The question was which of 9 crystals that contain barium had a mean nearest-neighbour distance of 2.246 Å, within 0.040 Å. I calculated the mean nearest-neighbour distance for one candidate at a time with PBE in VASP.

The table below gives the known mean atomic mass of each candidate.

| candidate | mean atomic mass (u) |
|---|---|
| Cs2Ba2I3Cl3 (Pmmm) | 102.75 |
| BaSrZrHfO6 (Pmmm) | 59.07 |
| BaPbI2F2 (R-3m) | 106.05 |
| Ba2Te3 (I4_1md) | 131.49 |
| Ba2NbFeO6 (P4/mmm) | 51.94 |
| BaTiSnPbO6 (P4_2/mmc) | 60.71 |
| BaZn2Si2 (Imm2) | 64.85 |
| BaLi2SnSe4 (I-4) | 73.23 |
| Ba2MgB6O12 (R-3) | 26.47 |

Earlier results for crystals that contain barium showed that those with a higher mean atomic mass mostly had a larger mean nearest-neighbour distance, so I used that to guide the choice.

I started with Ba2Te3, which gave 3.196 Å. Too high, so I moved to a lower mean atomic mass and tried BaLi2SnSe4, whose mean atomic mass is 73.23 u. The result was 2.640 Å. From a linear estimate based on the last two results, the target corresponded to a mean atomic mass of roughly 31.95 u. The closest remaining candidate was Ba2MgB6O12, at 26.47 u, which gave 1.531 Å. A straight line through the last two results put the target at a mean atomic mass of about 56.62 u. Of the crystals left, BaSrZrHfO6 came nearest (59.07 u), and it gave 2.258 Å. The answer was BaSrZrHfO6, at 2.258 Å against a target of 2.246 Å, found after four runs.